The aim of this numerical experiment is to find, among 14 crystals of space group I4/mmm that contain silver, one whose bulk modulus is 121.40 GPa within 4.00 GPa. The bulk modulus is calculated with PET-OMat-S in UPET 0.3.1, one candidate at a time. For each candidate, the volume per atom is already known from previous calculations, as the table shows.

| candidate | volume per atom (Å³) |
|---|---|
| Ni8Cu2Ag2Sn3Sb | 14.025 |
| Ta4AlCo8Ag3 | 13.549 |
| HfAgGe | 18.377 |
| NiAgSn | 17.246 |
| TiAgGe | 17.121 |
| YAg2B2C | 13.819 |
| VAg8 | 17.683 |
| Co2NiAg | 12.567 |
| Ag4WO4 | 14.709 |
| TaAl2Ag | 16.811 |
| Ag5AuPt6 | 16.556 |
| NiAgRh2 | 14.212 |
| NiCu2Ag | 12.963 |
| Ta4Al3Co8Ag | 13.360 |

Since earlier results for crystals of space group I4/mmm that contain silver show a lower bulk modulus mostly accompanying a larger volume per atom, this relation serves as a guide in the search.

For NiAgSn, with which the search opens, the result is 104.12 GPa. Because the last result is too low, we move to Ag5AuPt6, whose volume per atom of 16.556 Å³ is smaller. The calculation yields 144.47 GPa. The straight line through the last two results hits the target near 16.951 Å³ in volume per atom. Of the crystals left, TaAl2Ag is nearest, with 16.811 Å³. It comes out at 121.84 GPa. This crystal thus meets the target within the tolerance, which concludes the search after three runs.